**Reaching a chosen minimum direct gap in TeO3 (R-3c) by adjusting biaxial strain in the (10-10) plane**

Our aim is to tune the biaxial strain in the (10-10) plane until the minimum direct gap of TeO3 (R-3c) equals 2.634 eV within 0.030 eV, with every step computed using HSE03 in the unnamed plane-wave code. It should be kept in mind that the geometries come from a prior relaxation with r2SCAN. The calculations, however, can only be carried out at -1.6, -0.8, 0, +0.8 and +1.6 %, and at no other settings.

The search opens with a run at +1.6 %, and the result is 2.438 eV. An extreme setting was used for the first run, and the value it produced is too low. This leaves settings on one side only, and the natural next step is 0 %. That run gives 2.715 eV. If the last two results are joined by a straight line, the target falls at about +0.47 %. The closest setting on offer is +0.8 %, which gives 2.578 eV. No available setting reaches the target. The two neighbouring settings 0 % and +0.8 % bracket 2.634 eV, yet both results miss it by more than the tolerance. Of these, +0.8 % comes closest with 2.578 eV, and a linear interpolation places the target at about +0.47 %.